Screening of crystals that contain strontium for a chosen volume per atom

Among 16 crystals that contain strontium, I searched for one whose volume per atom is 18.01 Å³ to within 0.70 Å³. Each candidate was calculated separately with MACE-MPA-0 in MACE 0.3.16.

The candidates and their known mean atomic mass are as follows.

```
candidate	mean atomic mass (u)
Sr2HfRuO6 (I4/m)	55.1
Sr3LaSi8 (C222)	52.2
SrSi (Cmcm)	57.9
SrEuTi2O6 (I-42m)	43.1
Sr2NbBiO6 (Pmm2)	57.3
BaSrVSnO6 (P3m1)	49.1
KSrZrNbO6 (F-43m)	40.7
SrFe2P4O14 (P-1)	26.1
Sr2TiRuS6 (I4/m)	51.7
BaSr2Ca3Hg4 (Pm)	123.5
SrCaScReO6 (F-43m)	45.5
BaSr3Ta2In2O12 (I4mm)	59.2
Sr2MgMoO6 (Fm-3m)	39.1
Sr4PdO6 (R-3c)	50.3
Sr2InPd2 (C2/c)	100.6
BaSrIn2As2 (Pm)	100.7
```

Earlier results for crystals that contain strontium show that those with a higher mean atomic mass mostly have a larger volume per atom. I use this to guide the choice.

I started with KSrZrNbO6 and obtained 14.09 Å³.

Since the value falls short of the target, I took Sr2HfRuO6, whose mean atomic mass is higher at 55.1 u. The result was 13.27 Å³.

For Sr2HfRuO6 the value moved the wrong way, so the mean atomic mass is only a rough guide. The search continued. To bring the value up, I picked SrSi, with a higher mean atomic mass (57.9 u), and got 27.43 Å³.

The result is above the target. Next came Sr2NbBiO6, with a lower mean atomic mass of 57.3 u, which gave 17.53 Å³.

This crystal is the one I was looking for.